We have 12 crystals of space group P-6m2 that contain phosphorus. We want one with a mean nearest-neighbour distance of 2.302 Å, give or take 0.030 Å. Each candidate is calculated in turn with LDA in CP2K 2026.2.

The mean atomic mass is available for all candidates:

| candidate | mean atomic mass (u) |
|---|---|
| Ga6PN5 | 43.3 |
| BP | 20.9 |
| AlB2P3 | 23.6 |
| Co2AsP | 55.9 |
| MoPBr | 68.9 |
| AlBP2 | 24.9 |
| V2SiP2S2 | 36.6 |
| AlB2PN2 | 17.9 |
| Co2BiP | 89.5 |
| AlPN2 | 21.5 |
| Al6PN5 | 21.9 |
| Mg2PBr | 39.9 |

We know something from earlier results. In crystals of space group P-6m2 that contain phosphorus, the mean nearest-neighbour distance is mostly larger when the mean atomic mass is higher. The search uses this.

We calculate Co2BiP first. Its mean nearest-neighbour distance is 2.354 Å.

The result is too high. MoPBr has a lower mean atomic mass, namely 68.9 u. It comes out at 2.518 Å.

The rule of thumb does not hold for MoPBr. Its result moved away from the target. Clearly, the mean atomic mass is not the only factor. We are above the target. We pick a crystal with a lower mean atomic mass. That is Co2AsP, with 55.9 u, and it gives 2.295 Å.

That crystal meets the target of 2.302 Å. The search ends after three runs.